Which strain along [11-20] under uniaxial stress brings the mean nearest-neighbour distance of ZnCd2HgS4 (P3m1) to 2.4896 Å, within 0.0004 Å, was established by successive SevenNet-l3i5 calculations with SevenNet. Only the settings -3, -2, -1 and 0 % can be examined, as the runs are restricted to these values.

The search begins at 0 %, where the value is 2.4955 Å. Because stretching a crystal usually moves its atoms apart, a result that is too high points to the side of the range where -2 % lies, and the run at that setting gave 2.4895 Å.

This is close enough to the target of 2.4896 Å, and the search ended after two runs. An interpolation between the calculated points places an exact value of 2.4896 Å near -1.97 %.